The pressure that brings the lattice parameter c of ZnTe (P6_3mc) to 20.33 Å ± 0.03 Å is sought, using bond-order in LAMMPS 22 Jul 2025. The available settings are limited to 0, 2, 4 and 6 GPa. No other values can be run.

Starting at 0 GPa gives 20.89 Å. Pressure usually shortens the lattice parameters. As the value is too high, 4 GPa is the next setting to try. It gives 20.51 Å. The last two runs, joined by a straight line, meet the target at roughly 5.9 GPa. The next run is at 6 GPa: 20.35 Å. The result lies within the tolerance, and no further runs are needed.